### Finding the biaxial strain in the (0001) plane that gives GeSn (P3m1) a chosen volume per atom

For GeSn (P3m1) I look for the biaxial strain in the (0001) plane at which the volume per atom comes to 28.98 Å³, within 0.08 Å³, using PET-OMAD-S calculations in UPET. Keep in mind that the only settings I am able to compute are -2, -1, 0, +1 and +2 %.

At 0 % I obtain 28.61 Å³. The current result is too low. I use the fact that stretching a crystal usually gives it more volume, so +2 % is the natural next step. It gives 29.46 Å³. From a straight line through the two latest points I estimate about +0.9 %. So I run at +1 %, the nearest setting available, and find 29.01 Å³. This is near enough to 28.98 Å³, and the search is finished.